We look for a crystal among 15 crystals that contain silicon whose maximum zone-centre phonon frequency without LO shift is 782 cm⁻¹, to within 30 cm⁻¹. Each candidate is calculated in turn with MACE-MPA-0, using MACE. The following table lists the candidates together with their known mean atomic mass.

```
candidate	structure	mean atomic mass (u)
Zn3Pt3Si2	Pmmm	104.69
LaGdSi4	I-4m2	68.08
WMoSiC	P3m1	79.97
Cr2WSi6	C222	50.70
Si14GeSn	P-42m	36.53
Ru2SiGe	P2_1	75.71
ScAlSi2O7	C2	21.83
CoPdSi2	P2_1	55.38
SiAs2O7	P6_3/m	28.99
ScNbSi2O8	I-4m2	26.84
In2SiGeO7	Cm	40.21
TiNiSi	P-62m	44.88
Ti2NiPtSi2	P2_1/m	67.61
TaSi2C3	P3m1	45.53
HgSiO3	C2/m	55.33
```

For crystals that contain silicon, previous results indicate that the maximum zone-centre phonon frequency without LO shift is mostly lower where the mean atomic mass is higher. This trend is used to choose candidates. For ScAlSi2O7, the first crystal calculated, the result is 1053 cm⁻¹. This is too high, so a crystal with a higher mean atomic mass is next: TaSi2C3, whose mean atomic mass is 45.53 u. It gives 785 cm⁻¹. This crystal therefore meets the requirement, which completes the search.